# Searching among crystals of three elements for a crystal with a chosen maximum zone-centre phonon frequency without LO shift

Target for this search: a maximum zone-centre phonon frequency without LO shift of 831.68 cm⁻¹, within 30.00 cm⁻¹, among 14 crystals of three elements. Candidates are calculated in turn with r2SCAN+rVV10 in the unnamed plane-wave code.

Each candidate's mean nearest-neighbour distance, taken from earlier calculations, appears in the following table.

```json
[
  {"candidate": "Pb2SeS", "structure": "R-3m", "mean nearest-neighbour distance (Å)": 3.0018},
  {"candidate": "Sb2Te2S", "structure": "R3m", "mean nearest-neighbour distance (Å)": 2.9006},
  {"candidate": "MgSiO3", "structure": "R3c", "mean nearest-neighbour distance (Å)": 1.8015},
  {"candidate": "GaInTe2", "structure": "P6_3mc", "mean nearest-neighbour distance (Å)": 2.6829},
  {"candidate": "GeSb4Te7", "structure": "P-3m1", "mean nearest-neighbour distance (Å)": 3.0055},
  {"candidate": "Ga2CCl2", "structure": "P-3m1", "mean nearest-neighbour distance (Å)": 2.3033},
  {"candidate": "Cu2SeS", "structure": "P-6m2", "mean nearest-neighbour distance (Å)": 2.4849},
  {"candidate": "In2PN", "structure": "Pmc2_1", "mean nearest-neighbour distance (Å)": 2.2674},
  {"candidate": "Ga2TeSe", "structure": "P6_3mc", "mean nearest-neighbour distance (Å)": 2.4969},
  {"candidate": "Ge3PbO8", "structure": "Cmmm", "mean nearest-neighbour distance (Å)": 1.9094},
  {"candidate": "W3Te5O", "structure": "Cm", "mean nearest-neighbour distance (Å)": 2.4289},
  {"candidate": "NbReS4", "structure": "P-6m2", "mean nearest-neighbour distance (Å)": 2.4281},
  {"candidate": "YNiBi", "structure": "half-Heusler", "mean nearest-neighbour distance (Å)": 2.7804},
  {"candidate": "AlGeTe3", "structure": "P-31m", "mean nearest-neighbour distance (Å)": 2.5911}
]
```

For crystals of three elements, earlier results indicate that maximum zone-centre phonon frequency without LO shift mostly falls where mean nearest-neighbour distance is larger. The search uses this to pick candidates.

Starting with NbReS4, the calculation gives 413.75 cm⁻¹.

Too low. Next is Ge3PbO8, whose mean nearest-neighbour distance of 1.9094 Å is smaller, with a result of 817.76 cm⁻¹.

Here the result is within the tolerance around the target 831.68 cm⁻¹, so this is the crystal sought.